The aim is to find the biaxial strain in the (0001) plane at which WTeS (R3m) attains a phonon-limited hole mobility at 300 K of 148 cm²/(V s) (tolerance 1 cm²/(V s)). Calculations with r2SCAN+D3(BJ) in VASP are used to answer this. Mobilities combine HSE06 bands (VASP) with GGA electron–phonon couplings (Quantum ESPRESSO). The runs were restricted to -1.5, -1, -0.5 and 0 %, and no other settings can be evaluated.

Starting at 0 %, the value obtained is 168 cm²/(V s).

An extreme setting was used for the first run, and the resulting value exceeded the target. The remaining settings all lie on one side of it. Of these, -1 % came next and gave 148 cm²/(V s). This meets the target within the tolerance. The search concludes after two runs.